### Finding a crystal with a chosen elastic constant C12 among crystals of space group P4/mmm

Calculations with PBEsol in Quantum ESPRESSO are made for one candidate after another, to find which of 12 crystals of space group P4/mmm has an elastic constant C12 of 24.0 GPa within 6.0 GPa. The volume per atom of every candidate is known from previous calculations and is tabulated as follows.

| candidate | volume per atom (Å³) |
|---|---|
| Ti2CuRu | 14.0 |
| Ba2SbF | 33.6 |
| Tl2BrCl | 28.4 |
| Al2CuIr | 13.1 |
| Hf2CN | 11.8 |
| NbCo2Ir | 12.6 |
| Al2CoCu | 12.0 |
| YAlN2 | 11.9 |
| ZrHfCN | 12.0 |
| Sr2SbF | 28.5 |
| TiTaAl2 | 16.1 |
| Ca2SbF | 24.1 |

Previous calculations on crystals of space group P4/mmm show a tendency for the elastic constant C12 to be lower when the volume per atom is larger, and this informs the selection.

For the first candidate, YAlN2, the elastic constant C12 is found to be 76.7 GPa. The value lies above the target. The next candidate has a larger volume per atom: TiTaAl2, at 16.1 Å³, which gives 52.6 GPa. This is too high, so a crystal with a larger volume per atom is taken next: Ca2SbF, whose volume per atom is 24.1 Å³. It gives 41.3 GPa. As the value is above the target, Tl2BrCl is tried next, having a larger volume per atom (28.4 Å³). It yields 22.0 GPa. With the target at 24.0 GPa, this result is close enough, and the search concludes with this crystal.